We look for the share of N replaced by C at which ZrN (rock salt) has a volume per atom of 11.88 Å³. A deviation of up to 0.05 Å³ is accepted. The calculations use PBEsol in Quantum ESPRESSO. The available settings are limited to 0, 25, 50, 75 and 100 %.

We begin with a run at 100 %. This gives 12.71 Å³. With the starting setting at the edge of what is available and its result above the target, the search can only proceed in one direction. It moves to 50 %, where the calculation returns 12.25 Å³. A straight line through the two latest runs suggests about 10 %. The run is made at 0 %, the closest available setting. It gives 11.79 Å³. Since the target lies between the results at 0 % and 50 %, the search moves to 25 %. This gives 12.02 Å³. No available setting meets the target. The results for 0 % and 25 % lie on either side of 11.88 Å³. Both miss the tolerance. The closest is 0 %, which gives 11.79 Å³. Straight-line interpolation puts the target at about 10 %.